We want to know the thickness of a film with (001) faces for which the mean nearest-neighbour distance of Au (fcc) comes to 2.8437 Å within 0.0050 Å. Calculations with EAM, carried out in LAMMPS, will tell us. For this task, the runs have been set up at 4.1, 10.2, 16.3 and 22.4 Å and at no other settings.

As a starting point we take 22.4 Å, and the result is 2.8524 Å. Since the first run already sat at an end of the range and came out too high, the search can only move the other way. 16.3 Å gives 2.8402 Å. This meets the target of 2.8437 Å within the tolerance, and the search is complete.